This search finds the pressure for which the density of NaI (rock salt) equals 3.98 g/cm³ within 0.01 g/cm³. Calculations: PBE+D3(BJ), CP2K. Calculations exist for 0, 0.5, 1 and 1.5 GPa and for no other settings.

At 0.5 GPa, the first run gives 3.90 g/cm³.

The value so far is too low. Since pressure raises the density, the next setting is 1 GPa. It gives 3.98 g/cm³.

The value is close enough. The search ends after two runs.